Among 11 crystals that contain tin, which one has a transverse speed of sound of 4.4 km/s, within 0.1 km/s? PET-OMat-S calculations in UPET are run for one candidate at a time. Earlier calculations give the volume per atom of each candidate:

| candidate | volume per atom (Å³) |
|---|---|
| CoSnPb (Ima2) | 19.970 |
| HfNiSn (half-Heusler) | 18.944 |
| Sr4Ca4GeSn3 (Pm) | 34.265 |
| SiGe4Sn3C8 (Fmm2) | 13.437 |
| Ge2SnTe2Se (Cm) | 28.469 |
| CdSnTeS (P4/mmm) | 27.243 |
| HfTi5Sn4 (P4/m) | 20.035 |
| Cs2SnPbCl6 (P4/mmm) | 36.784 |
| InAg6Sn (Pmm2) | 19.764 |
| SiSnC2 (I-42d) | 13.104 |
| Ge5SnTe4Se2 (Cm) | 27.765 |

For crystals that contain tin, earlier results indicate that the transverse speed of sound is mostly lower where the volume per atom is larger. The search uses this to decide which candidate to try. The first candidate is CoSnPb. Its transverse speed of sound is 1.9 km/s. This is too low. The next candidate is SiGe4Sn3C8, whose volume per atom is smaller, at 13.437 Å³. It gives 4.4 km/s. This crystal meets the target. Done.